## Search over the share of Ba replaced by Sr for a target lattice parameter a of Ba6GaBiO2 (P4/mmm)

This search looked for the share of Ba replaced by Sr that gave Ba6GaBiO2 (P4/mmm) a lattice parameter a of 5.2732 Å, within 0.0200 Å. The lattice parameter a was calculated with r2SCAN, using the unnamed plane-wave code. Because runs were possible at 0, 16.7, 50, 83.3 and 100 % only, the search was restricted to this set of settings.

At 0 %, the first calculation gave 5.4492 Å. Since the first run had been at the end of the available settings and its value was too high, the remaining candidates all lay on one side. Running 16.7 % next gave 5.3800 Å.

From a straight line through the two most recent runs, the target lay at about 42 %. The next run was made at 50 %, the nearest available setting, and gave 5.2827 Å. This was within the tolerance of the target, so the search ended.